### Films with (100) faces: finding a crystal by its electron affinity

Which of these 11 films with (100) faces reaches an electron affinity of 4.1 eV? A miss of up to 0.1 eV is allowed. We compute the electron affinity of one candidate after another, using WC in SIESTA. Before these calculations, each crystal structure had been relaxed with PBE. The table shows the band gap for every candidate, taken from earlier calculations.

| candidate | crystal structure | film | band gap (eV) |
|---|---|---|---|
| GaIn4Bi5(100) | I-4m2 | 4.8 Å | 0.63 |
| PdSeS(100) | Pca2_1 | 11.7 Å | 0.45 |
| Ga4InAs5(100) | Imm2 | 8.3 Å | 1.13 |
| Pb3SeS2(100) | Imm2 | 4.3 Å | 1.72 |
| GaIn2As2N(100) | Imm2 | 7.8 Å | 0.76 |
| Si2Ge2SnC(100) | Imm2 | 3.8 Å | 0.81 |
| Al2O3(100) | C2/m | 11.6 Å | 4.23 |
| In5As2P3(100) | I-4m2 | 6.4 Å | 0.53 |
| MgCd4TeS4(100) | I-4m2 | 4.3 Å | 1.82 |
| HfO2(100) | P4_2/nmc | 14.4 Å | 3.73 |
| LaClO(100) | P4/nmm | 6.2 Å | 3.90 |

We use a rule from earlier results for films with (100) faces. A larger band gap usually comes with a smaller electron affinity. This guides the choice. First up is LaClO(100), with a result of 1.5 eV. Too low. The next candidate should have a smaller band gap. We take In5As2P3(100) (0.53 eV), which gives 4.4 eV. Drawing a straight line through the last two results suggests a band gap of about 0.88 eV. Next is Si2Ge2SnC(100), which comes nearest with 0.81 eV. It returns 4.0 eV. The search ends here. This crystal is the one.